The aim is to find the strain along [100] under uniaxial stress at which the band gap of LaBrCl2 (Pm) reaches 6.897 eV, within 0.005 eV. Calculations with PBE0@PBE in GPAW 26.7.0 are used to answer this. The atomic positions and cell shapes were optimized in advance with another method, PBEsol. Calculations are available only at the settings -3, -1.5, 0, +1.5 and +3 %.

A first calculation at 0 % gives a value of 6.868 eV. Since the result is too low and its dependence on the setting is not yet known, a second calculation is made at +1.5 %, giving 6.850 eV. The last two results, joined by a straight line, point to about -2.4 %. Since the nearest available setting is -3 %, the next run is made there. It gives 6.928 eV. A straight line fitted to the previous two runs crosses the target at about -1.2 %. The next calculation uses the closest available setting, -1.5 %, and yields 6.899 eV. The result falls within the tolerance, which ends the search after four runs.

The table below lists all runs described above, in the order in which they were carried out.

| strain (%) | band gap (eV) |
|---|---|
| 0 | 6.868 |
| 1.5 | 6.850 |
| -3 | 6.928 |
| -1.5 | 6.899 |